The target was a longitudinal speed of sound of 6.345 km/s, within 0.200 km/s, and the candidates were 12 crystals that contain silicon. I calculated them one at a time with LDA in GPAW. The table below lists the volume per atom of each candidate, taken from earlier calculations.

| candidate | structure | volume per atom (Å³) |
|---|---|---|
| HfPdSi | half-Heusler | 17.7 |
| SiSe2 | I-42d | 24.3 |
| SiSn | wurtzite | 26.2 |
| RuSi | P2_13 | 12.7 |
| SiGe | wurtzite | 20.9 |
| TiBeSi | P6_3/mmc | 12.1 |
| SiC | wurtzite | 10.2 |
| SiGe2 | Pmn2_1 | 21.4 |
| HfNiSi | half-Heusler | 15.3 |
| SiGeSn2 | Pmm2 | 26.8 |
| SiGe | zinc blende | 20.9 |
| GeSiC2 | P-4m2 | 10.9 |

In earlier results for crystals that contain silicon, the longitudinal speed of sound was mostly lower when the volume per atom was larger, which I used to pick the next candidate.

First I calculated SiGe2. Its longitudinal speed of sound was 5.918 km/s. Since the value was too low, I went for SiGe (wurtzite), with a smaller volume per atom of 20.9 Å³. It came out at 6.400 km/s. The result was within the tolerance, so the search among the crystals ended here after two runs.